## Which of the crystals that contain oxygen has the bulk modulus I need

Which of these 10 crystals that contain oxygen has a bulk modulus of 122.3 GPa, within 6.0 GPa? I calculated the bulk modulus with SevenNet-l3i5 in SevenNet, one candidate at a time. The formation energy of each candidate is already known from earlier calculations, and I list it in the table below.

| candidate | structure | formation energy (eV/atom) |
|---|---|---|
| MgZnSi2O6 | R3 | −2.41 |
| Sr3SnO | Pm-3m | −1.52 |
| SrCaNb2O6 | Imm2 | −2.74 |
| CaZnO2 | R3m | −2.03 |
| HfTiSn2O8 | C2/m | −2.45 |
| ScNbPb2O6 | Amm2 | −2.25 |
| Sr2HfSnO6 | P4/m | −2.81 |
| Rb3As5O9 | P31m | −1.44 |
| AlInCdO4 | Imma | −1.92 |
| Na2TaNbO6 | R3 | −2.53 |

I chose the next candidate using a trend from earlier results for crystals that contain oxygen: where the formation energy is higher, the bulk modulus is mostly lower.

For MgZnSi2O6, the first one I calculated, the bulk modulus is 185.8 GPa. To bring the value down I chose AlInCdO4, with a higher formation energy (−1.92 eV/atom). It gives 147.1 GPa. By a straight line through the two latest results, the target lies near a formation energy of −1.61 eV/atom. So next is Sr3SnO, at −1.52 eV/atom: 35.7 GPa. After three runs, the search ends without a match. Going by the results so far and the rule I used to pick candidates, the crystal I am after should have a formation energy between −1.92 eV/atom and −1.52 eV/atom, but none of the untried candidates falls in that range. The closest I got was AlInCdO4, at 147.1 GPa.